The aim is the pressure at which TaAsTe4 (Cmmm) has a lattice parameter b of 9.6769 Å, to within 0.0100 Å. Calculations use MACE-MPA-0 in MACE 0.3.16. The available settings are 0, 0.5, 1 and 2 GPa. No other setting can be run.

Starting at 0 GPa, the result is 9.7681 Å.
It is known that pressure usually shortens the lattice parameters. Because the current value is too high, the next run used 1 GPa and obtained 9.7003 Å.
The result moved the right way, though not far enough. At 2 GPa, the next run gives 9.6402 Å.
Between the adjacent settings 1 GPa and 2 GPa the result crosses 9.6769 Å, but neither lands within the tolerance, so no available setting fits. The nearest result is 9.7003 Å, from 1 GPa. A straight line through both results meets the target at roughly 1.39 GPa.